# Finding a target maximum zone-centre phonon frequency without LO shift among crystals that contain carbon

We look for a crystal with a maximum zone-centre phonon frequency without LO shift of 688.7 cm⁻¹ within 10.0 cm⁻¹ among 13 crystals that contain carbon. Each candidate gets its own PET-OMat-S calculation in UPET 0.3.1. From earlier calculations we already know the mean nearest-neighbour distance of every candidate. The table collects these values.

```
candidate    structure  mean nearest-neighbour distance (Å)
TaWSi2C4          P3m1                               1.9519
Cr3Al2WC2         P3m1                               2.1618
Ta2WCN2             Pm                               2.0880
Si7GeC8            R3m                               1.8993
Al4SiC2            R3m                               2.1349
Si5Ge3Sn3C5        R3m                               2.0917
HfTa4W2C7          R3m                               2.2190
TaSiC           P3_212                               2.3095
ScNbC2            R-3m                               2.2633
NbCrAlC          P-6m2                               2.2413
Hf2Nb2CN3           Pm                               2.2136
GePb6C              Cm                               2.6004
ZnNiC2O6           R-3                               1.4624
```

Earlier results for crystals that contain carbon show that those with a larger mean nearest-neighbour distance mostly have a lower maximum zone-centre phonon frequency without LO shift. We use this to guide the choice.

We start with GePb6C, which gives 625.7 cm⁻¹. Too low, so we turn to a smaller mean nearest-neighbour distance and pick TaSiC (2.3095 Å). The result is 508.2 cm⁻¹. With TaSiC, the value moves the wrong way, which shows that the mean nearest-neighbour distance is not the only factor. We keep searching. We need a smaller mean nearest-neighbour distance and take Si5Ge3Sn3C5, with 2.0917 Å. It returns 747.0 cm⁻¹. A straight line through the last two results places the target at a mean nearest-neighbour distance of about 2.1449 Å. Among the remaining candidates, Al4SiC2 comes nearest, with 2.1349 Å, and gives 806.1 cm⁻¹. Al4SiC2 goes against the rule of thumb and moves away from the target. The mean nearest-neighbour distance alone does not decide, and we go on. Since the value is too high, we choose NbCrAlC, with a larger mean nearest-neighbour distance of 2.2413 Å, and obtain 622.2 cm⁻¹. Fitting a straight line to the last two results places the target at a mean nearest-neighbour distance of about 2.2028 Å. Hf2Nb2CN3, at 2.2136 Å, is the closest of those left, and its result is 682.0 cm⁻¹. That matches the target 688.7 cm⁻¹ within the tolerance, and the search stops at this crystal after six runs.